### Reaching a target density for AlGa2As2N (P3m1) by varying the biaxial strain in the (0001) plane

To find the biaxial strain in the (0001) plane for which the density of AlGa2As2N (P3m1) equals 4.76 g/cm³ within 0.01 g/cm³, we run a series of PBE calculations in VASP. The calculations are limited to a fixed set of settings, namely -1.5, -0.75, 0, +0.75 and +1.5 %.

Our first run is at 0 % and gives 4.70 g/cm³. So far the value is too low. Since stretching a crystal usually lowers its density, the next run moves to the side that this points to, with -1.5 %, and gives 4.81 g/cm³. A linear estimate through the two most recent results points to about -0.82 %. At -0.75 %, the nearest setting available, we get 4.75 g/cm³. Since this lies within the tolerance, no further runs are needed.